Searching among crystals of three elements for a given formation energy

One at a time, candidates from 11 crystals of three elements are calculated with LDA in CP2K, until one shows a formation energy of -0.48 eV/atom within 0.07 eV/atom.

The following values of volume per atom come from earlier calculations on the candidates.

| candidate | structure | volume per atom (Å³) |
|---|---|---|
| CoNiGe4 | R-3m | 14.355 |
| Ga3InS4 | P3m1 | 21.711 |
| Zn7Se3S4 | R3m | 20.007 |
| Zr4CN3 | Pm-3m | 11.776 |
| Zn2Cd3O5 | I4/mmm | 11.566 |
| LaAlHg2 | Heusler | 23.163 |
| In5Sb2As3 | C2 | 29.953 |
| Sb4As3I3 | C2/m | 29.299 |
| Cd4Te3Se | P-4m2 | 31.970 |
| AlIn3O6 | R3 | 11.340 |
| KIn9Co2 | P6/mmm | 22.263 |

The choice is guided by a trend seen in earlier results for crystals of three elements: those with a larger volume per atom mostly show a higher formation energy. The search starts with Zr4CN3, whose formation energy comes out as -1.97 eV/atom. To bring the value up, a crystal with a larger volume per atom is chosen: Sb4As3I3, at 29.299 Å³. It gives 0.00 eV/atom. A linear estimate places the target at a volume per atom of about 25.029 Å³. The nearest candidate still available is LaAlHg2, with 23.163 Å³, and its result is -0.46 eV/atom. This is the crystal the search was looking for, found after three runs.